Aim: among 13 films that contain tungsten, find one with a surface energy of 1.36 J/m², within 0.06 J/m². Candidates are calculated one by one with PBE in VASP. Earlier calculations already provide the mean nearest-neighbour distances of the candidates, shown here:

```
candidate	crystal structure	film	mean nearest-neighbour distance (Å)
TaW(100)	Cmmm	6.5 Å	2.66
Ni2WMo2(100)	C2/m	7.9 Å	2.56
W2MoSi6(100)	Fmmm	9.1 Å	2.54
CuW(110)	P4/mmm	7.5 Å	2.57
W2Mo(100)	Cmmm	9.0 Å	2.69
W5Mo(010)	Cmmm	20.2 Å	2.73
WMo3N2(100)	Imm2	4.2 Å	2.10
NbWSi4(100)	C2/m	8.0 Å	2.57
TaWO4(010)	Cmmm	3.6 Å	1.98
VWN2(10-10)	P-3m1	7.3 Å	2.05
TaWN2(100)	Imm2	5.8 Å	2.11
WMoC2(10-10)	P-3m1	5.1 Å	2.11
WN(11-20)	WC type	10.0 Å	2.15
```

The choice is guided by earlier results for films that contain tungsten: a larger mean nearest-neighbour distance has mostly come with a higher surface energy. The first candidate, WN(11-20), gives 1.65 J/m². The result is too high. Next comes VWN2(10-10), whose mean nearest-neighbour distance is smaller (2.05 Å). It gives 2.16 J/m². The result for VWN2(10-10) moved away from the target, against the rule of thumb, so mean nearest-neighbour distance is not all that counts. The search goes on. To come down, the next choice is TaWO4(010), whose mean nearest-neighbour distance of 1.98 Å is smaller. It gives 1.32 J/m². The result meets the target of 1.36 J/m², which ends the search with this crystal.